Search over pressure for a target minimum direct gap of CdSnO2 (P2_1/m)

We look for the pressure that brings the minimum direct gap of CdSnO2 (P2_1/m) to 2.186 eV, to within 0.020 eV, with PBE0@PBE calculations run in GPAW. Before the property calculations, each structure was relaxed with r2SCAN. You can run the calculation at 0, 2, 4 and 8 GPa, but at no other setting.

The first run, at 0 GPa, gives 2.345 eV. Since the first run, at an extreme setting, came out too high, the search can only move in one direction. 2 GPa is next and yields 2.199 eV. This meets the target: at 2 GPa the value is 2.199 eV.